Matching a wanted ionisation energy across films that contain oxygen

Using the unnamed code with HISS, the workflow calculates the ionisation energy of 9 films that contain oxygen one by one until it finds a value of 6.21 eV, within 0.10 eV. The structures used here were relaxed beforehand with HSE06, a separate method from the one used for the properties. The following table gives the band gap of the candidates, taken from calculations made earlier.

```
candidate       crystal structure    film  band gap (eV)
ZrO2(110)                  P2_1/c   7.3 Å            6.2
BeO(101)                 P4_2/mnm   7.0 Å            7.9
Ca2Ge3O8(110)                C2/m   5.1 Å            5.8
TiZnO3(10-11)                 R-3  16.7 Å            5.4
SrTa2O6(11-20)              P-31m   5.3 Å            6.7
Ba2CuP2O8(001)               C2/m  19.8 Å            4.7
Ba3ZnN2O(110)              P4/mmm   5.7 Å            1.6
CuScO2(11-20)                R-3m   9.6 Å            4.2
AlAgO2(10-10)            P6_3/mmc  10.0 Å            3.2
```

The choice is guided by earlier results for films that contain oxygen, where the ionisation energy is mostly higher when the band gap is larger.

Beginning with ZrO2(110), the workflow obtains an ionisation energy of 7.66 eV. With the last result too high, Ba2CuP2O8(001) is chosen next for its smaller band gap of 4.7 eV. Its calculation gives 7.37 eV. Since the result lies above the target, a crystal with a smaller band gap is taken next: AlAgO2(10-10), at 3.2 eV, which gives 6.28 eV. This crystal satisfies the target within the tolerance, which ends the search after three runs.